We want to find the share of O replaced by Se at which PdO (P4_2/mmc) has a volume per atom of 21.5 Å³, give or take 0.5 Å³. To get there we run PBEsol calculations in VASP 6.6.1. Keep in mind that runs are possible only at 0, 25, 50, 75 and 100 %, and at no other setting.

We begin at 0 %, which gives 12.3 Å³.

Starting at the edge of the available settings gave a value below what we want. Nothing lies past that edge, so the search can only continue inward, with 50 %. That run gives 16.3 Å³.

The last step helped but didn't go far enough. At 100 %, further along, we get 21.4 Å³.

That falls within the tolerance, so we are done.